## Choosing the biaxial strain in the (0001) plane that gives PdTe2 (CdI2 type) a wanted minimum optical phonon frequency

At which biaxial strain in the (0001) plane does the minimum optical phonon frequency of PdTe2 (CdI2 type) come to 87.22 cm⁻¹, within 0.80 cm⁻¹? This is answered with calculations in the unnamed code, using PBEsol. The only settings that can be computed are -2.4, -1.2, 0, +1.2 and +2.4 %.

The first run is at +1.2 %. It gives 77.33 cm⁻¹. The value so far is too low. The direction of change is not yet known. A run at 0 % is made to find it. It gives 81.13 cm⁻¹. A linear estimate from the last two runs puts the target near −1.9 %. The closest setting that can be used is −2.4 %. The run there gives 86.71 cm⁻¹. This is within the tolerance of the target. The search stops here.